For AlN (wurtzite), the aim is to find the strain along [1-100] under uniaxial stress at which the mean nearest-neighbour distance comes to 1.898 Å, within 0.001 Å, using PBE calculations in GPAW 26.7.0. Only the settings -1.2, 0, +1.2 and +2.4 % were available for the runs.

A first run is made at 0 % and gives 1.906 Å. It is known that stretching a crystal usually moves its atoms apart. With the present value too high, the next run therefore uses −1.2 %, which yields 1.898 Å. The tolerance is satisfied at this point, which concludes the search.